At what pressure does LiZnP (half-Heusler) reach a band gap of 0.93 eV, within 0.01 eV? I addressed this with a series of PBEsol calculations in Elk. For the geometries, I used structures relaxed beforehand with a different method, r2SCAN. Calculations can be carried out only at the following settings: 0, 3, 6, 9 and 12 GPa.

The initial calculation at 9 GPa resulted in 0.99 eV. With the result above the target and no direction yet known, I tried 6 GPa next, which gave 1.04 eV.

The last two runs, joined by a straight line, point to about 12.6 GPa. At 12 GPa, the closest available setting, I obtained 0.94 eV. With this value inside the tolerance, I stopped the search after three runs in total.